Of 12 crystals of four elements, one is sought whose volume per atom comes to 14.95 Å³, within 0.90 Å³. Each candidate is calculated in turn with PET-MAD-S 1.6 in UPET.

The mean atomic mass of each candidate is already known:

| candidate | structure | mean atomic mass (u) |
|---|---|---|
| MgCu2GeSe4 | I-42m | 67.49 |
| TaNbBi2O10 | Pm | 60.84 |
| BaCaCl2F2 | R-3m | 47.72 |
| Ba3ZnP2S | P4/mmm | 81.63 |
| Na2ZnHgH6 | Fm-3m | 31.80 |
| ZnSiSbAs | R3m | 72.54 |
| Sr2TaAlO6 | Fm-3m | 47.92 |
| Cs4Hg2Te3S | Pm | 134.77 |
| WMoSi3Ge | Cm | 72.78 |
| TiSi3Sn2O12 | P2 | 31.20 |
| Ta2WCN2 | Pm | 97.63 |
| ZnCdSn6Te8 | I4/mmm | 119.43 |

For crystals of four elements, earlier results link a higher mean atomic mass to a larger volume per atom in most cases. The choice of the next candidate follows this trend.

The calculation for MgCu2GeSe4 comes first and yields 22.70 Å³. Since the value lies above the target, BaCaCl2F2 is chosen next for its lower mean atomic mass of 47.72 u. It yields 23.74 Å³. Against the rule of thumb, BaCaCl2F2 moved the result away from the target. The mean atomic mass alone does not decide the outcome. To lower the result, a crystal with a lower mean atomic mass is taken: TiSi3Sn2O12 (31.20 u). Its result is 15.23 Å³. This is the crystal that was looked for, and the search stops here.